Among 10 crystals that contain cadmium, find one with a band gap of 2.778 eV to within 0.100 eV. Each candidate needs its own rSCAN calculation in VASP. Before these calculations, each crystal structure had been relaxed with PBE. The mean atomic mass of each candidate is known in advance. Here it is.

| candidate | mean atomic mass (u) |
|---|---|
| Mg10ZnCdO12 (P-1) | 25.53 |
| Mg4CdO5 (R-3m) | 28.96 |
| CdPbSe2 (Pmn2_1) | 119.39 |
| Li3Cd3Ag6Sn4 (Cm) | 92.51 |
| CdSn2Te2Se (P3m1) | 114.00 |
| CdGeN2 (P3m1) | 53.26 |
| CdHg3Te2S2 (P4/mmm) | 129.19 |
| Mg2In2CdSiO8 (Cm) | 39.05 |
| In2CdGe2 (I4_1/amd) | 97.46 |
| CsYCdSe3 (Cmcm) | 95.19 |

Earlier work on crystals that contain cadmium helps here. In those crystals, the band gap mostly falls as the mean atomic mass rises. So we pick candidates accordingly.

In2CdGe2 comes first. Its band gap is 0.000 eV.

Too low. The next candidate should have a lower mean atomic mass. We take Mg10ZnCdO12 (25.53 u), which gives 3.733 eV.

A straight line through the last two results puts the target at a mean atomic mass of about 43.93 u. Of the candidates left, Mg2In2CdSiO8 comes nearest, at 39.05 u, and it gave 1.836 eV.

The last two results, joined by a straight line, point to a mean atomic mass of roughly 32.34 u. Next: Mg4CdO5 (28.96 u), result 2.826 eV.

This is the crystal we were looking for.